At which share of Al replaced by Ga does the band gap of AlAgS2 (P3m1) reach 0.7 eV, within 0.1 eV? I answer this with PBEsol calculations in SIESTA 5.4.2. Runs are available at 0, 33.3, 66.7 and 100 % and at no other setting.

Starting at 0 %, I obtain 1.7 eV. My first run already used a setting at one end of the range, and its value came out too high. That leaves only settings on one side, so I try 33.3 % next. It gives 1.3 eV.

I moved in the right direction but fell short, so the next run is at 100 %, further on. It gives 0.7 eV. The result lies within the tolerance, so I am done after three runs.